# Finding the biaxial strain in the (100) plane that gives a target in-plane stress for HfTa3C4 (C2/m)

The aim is the biaxial strain in the (100) plane at which HfTa3C4 (C2/m) has an in-plane stress of 5.5 GPa (tolerance 1.0 GPa). Runs were done with PET-OMat-S in UPET. There are no runs outside -2, -1, +1 and +2 %, so intermediate settings cannot be checked.

The initial calculation at -1 % gives -5.4 GPa. The last value is too low, and more stretching needs more tensile stress. The next setting is therefore +2 %, with a result of 10.3 GPa.

A straight-line estimate through the last two runs gives about +1.1 %. Running the nearest setting, +1 %, yields 5.3 GPa. This meets the target within the tolerance. Total: three runs.